Using PET-OMat-S+D3(BJ) in UPET 0.3.1, we searched for the pressure giving a mean nearest-neighbour distance of 2.349 Å for Zn2SeS (P3m1), to within 0.002 Å. Runs were possible only at 0, 1, 2 and 3 GPa.

Starting at 0 GPa, we obtained 2.370 Å. So far the value had been too high. As pressure usually brings the atoms closer together, the search continued at 2 GPa, where the result was 2.349 Å. This was within the tolerance, and the search ended after two runs.